**Picking one of the crystals of space group R-3 by its minimum direct gap**

The task was to find a crystal with a minimum direct gap of 0.9 eV, within 0.1 eV, among 9 crystals of space group R-3. Calculations used rSCAN in GPAW 26.7.0, one crystal after another. The crystal structures had been relaxed with r2SCAN before these calculations.

We already had the mean atomic mass of all candidates. Here it is.

```json
[
  {"candidate": "TiZnCl6", "mean atomic mass (u)": 40.74},
  {"candidate": "Sr3WO6", "mean atomic mass (u)": 54.27},
  {"candidate": "Li2MoGeO6", "mean atomic mass (u)": 27.85},
  {"candidate": "Ba3WO6", "mean atomic mass (u)": 69.18},
  {"candidate": "TiZnBr6", "mean atomic mass (u)": 74.08},
  {"candidate": "Mg3WO6", "mean atomic mass (u)": 35.27},
  {"candidate": "TiZnF6", "mean atomic mass (u)": 28.40},
  {"candidate": "Te", "mean atomic mass (u)": 127.60},
  {"candidate": "Ca3WO6", "mean atomic mass (u)": 40.01}
]
```

For crystals of space group R-3, earlier data linked mean atomic mass and minimum direct gap. A higher mean atomic mass mostly came with a smaller minimum direct gap. That guided which candidate we tried.

Ba3WO6 was calculated first. The minimum direct gap was 3.4 eV.

The result was above the target. We chose Te, whose mean atomic mass was higher at 127.60 u. It gave 0.9 eV.

Te gave 0.9 eV. That met the target of 0.9 eV, after two runs.